### Matching a desired surface energy within films that contain tin

To find which of 9 films that contain tin has a surface energy of 0.7 J/m² within 0.1 J/m², calculations with r2SCAN in VASP were carried out candidate by candidate.

The mean nearest-neighbour distance of each candidate, as known from earlier calculations, is listed in the following table.

```
candidate        crystal structure    film  mean nearest-neighbour distance (Å)
SnPbTeSe(100)               P4/nmm   4.4 Å                               2.8940
Cu3Sn(0001)               P6_3/mmc   4.2 Å                               2.5868
SnO2(100)                   rutile  12.1 Å                               2.0385
SnPbTeS(100)                  Pmmn   4.4 Å                               2.7247
GaSnTe2(110)                P4/mmm   6.1 Å                               2.8831
CoCuSn2(10-10)               P-3m1  10.3 Å                               2.5364
Cs2SnBr6(111)                Fm-3m  18.7 Å                               2.8977
CuAgAu2Sn2(100)               Immm   7.9 Å                               2.6886
PtSn(10-10)              NiAs type   7.1 Å                               2.6869
```

Among films that contain tin, a larger mean nearest-neighbour distance has been found in earlier results to go mostly with a lower surface energy, and the choice of candidates was guided accordingly. The calculation for Cu3Sn(0001), taken first, gave 1.0 J/m². The target having been exceeded, SnPbTeS(100) was chosen for its larger mean nearest-neighbour distance of 2.7247 Å. Its calculation gave 0.2 J/m². Drawing a straight line through the last two results gives a mean nearest-neighbour distance of about 2.6385 Å. Calculation of PtSn(10-10), the nearest remaining candidate at 2.6869 Å, yielded 1.0 J/m². A crystal with a larger mean nearest-neighbour distance was needed after this high value, and CuAgAu2Sn2(100), at 2.6886 Å, was calculated, giving 0.7 J/m². With this, the sought crystal was found after four runs in total.